**Crystals that contain aluminium: selection by effective electron mass**

The aim is to find which of 15 crystals that contain aluminium has an effective electron mass of 0.19 mₑ, within 0.02 mₑ. The effective electron mass is calculated with LDA in CP2K, one candidate at a time. For each candidate, the band gap has already been calculated. These values are given in the table that follows.

| candidate | band gap (eV) |
|---|---|
| ScAlBi2O6 (R3) | 2.8 |
| YAl3In2N6 (Cm) | 1.6 |
| AlGaInAs3 (Cm) | 0.5 |
| Al2Ga2SbP3 (Pm) | 0.5 |
| GaAlN2 (C2/m) | 1.7 |
| AlBiO3 (I4/mcm) | 1.3 |
| ScAlN2 (P-6m2) | 1.6 |
| YAlN2 (P3m1) | 1.9 |
| AlGaB2N4 (P-42m) | 3.4 |
| ScAlO3 (I4/mcm) | 2.7 |
| Al3Ga2In3As8 (Pm) | 0.6 |
| AlGa4InAs6 (Cm) | 0.5 |
| Al4As3P (P3m1) | 1.6 |
| Sc2AlGa4InAs8 (Pm) | 0.5 |
| Al6As3P2N (P31m) | 0.8 |

Earlier results for crystals that contain aluminium indicate that the band gap and the effective electron mass mostly rise together. Candidates with a larger band gap are therefore expected to have a larger effective electron mass.

The search begins with GaAlN2, and the calculation gives 0.32 mₑ. Since the result is above the target, a crystal with a smaller band gap is chosen next. This is AlBiO3, whose band gap is 1.3 eV, and its result is 0.19 mₑ. That result is within the tolerance, so this is the crystal that was sought.